The target is a uniaxial stress of −3.757 GPa for Hf3NbO8 (Cmmm), with a tolerance of 0.400 GPa. We vary the strain along [001] under uniaxial stress and calculate each setting with PBEsol in the unnamed code. The choice is limited to -2, -1, +1 and +2 %. Runs at other settings are not possible.

The search begins at +1 %, with a result of 2.119 GPa. The result so far is too high, and more stretching needs more tensile stress. On that basis the search continues with −2 %, which returns −3.718 GPa. Since this is within the tolerance, we stop here.